Which thickness of a film with (110) faces gives CaO (rock salt) an ionisation energy of 3.705 eV, within 0.009 eV? Runs with PBE in GPAW settle the question. Calculations are available only at the following settings: 3.4, 6.8, 10.2 and 13.7 Å.

Starting at 3.4 Å, the value comes out as 3.823 eV.

Because the first setting lay at the limit of the range and the value came out too high, only one side is left to search. The run at 6.8 Å gives 3.704 eV. The target of 3.705 eV is thus met within the tolerance, and the search stops here.